# Biaxial strain in the (0001) plane as a route to a target in-plane stress in MgZnO2 (R-3m)

At which biaxial strain in the (0001) plane does the in-plane stress of MgZnO2 (R-3m) reach 4.83 GPa, within 0.50 GPa? Calculations with PET-OMat-S in UPET answer this. Runs can only be done at -1.5, -0.75, +0.75 and +1.5 %.

The first run, at +0.75 %, gives 2.45 GPa.

So far the result is too low. It is known that more stretching needs more tensile stress. This points to +1.5 % as the next setting, which gives 4.80 GPa.

That lies within the tolerance around the target of 4.83 GPa. The search stops here.